Target density: a search among crystals of space group P-3m1

Candidates: 9 crystals of space group P-3m1. Wanted: a density of 5.944 g/cm³, tolerance 0.100 g/cm³. The density is computed candidate by candidate with PET-MAD-S 1.6+D3(BJ) in UPET 0.3.1. Candidates and their known mean atomic mass:

| candidate | mean atomic mass (u) |
|---|---|
| Sc2AlN3 | 26 |
| MgAl2H8 | 8 |
| Sn3Se2S4 | 71 |
| Ga4TeSe3 | 80 |
| Ca2PbF6 | 45 |
| Sc2GaN3 | 34 |
| BS | 21 |
| CaPb3I8 | 140 |
| MoTeSe | 101 |

Earlier results for crystals of space group P-3m1 show a trend. Those with a higher mean atomic mass mostly have a higher density. This guides the choice of the next candidate.

First: BS. Result: 2.641 g/cm³. Too low. So the next pick has a higher mean atomic mass. MoTeSe, with 101 u, gives 7.265 g/cm³. A straight line through the last two results puts the target at a mean atomic mass of about 78 u. Ga4TeSe3 comes nearest among those left, at 80 u. It gives 5.167 g/cm³. No crystal found. Expected mean atomic mass: between 80 u and 101 u, going by the results and the rule used to guide the search. No candidate left to try lies in that interval. Best result was Ga4TeSe3, with 5.167 g/cm³.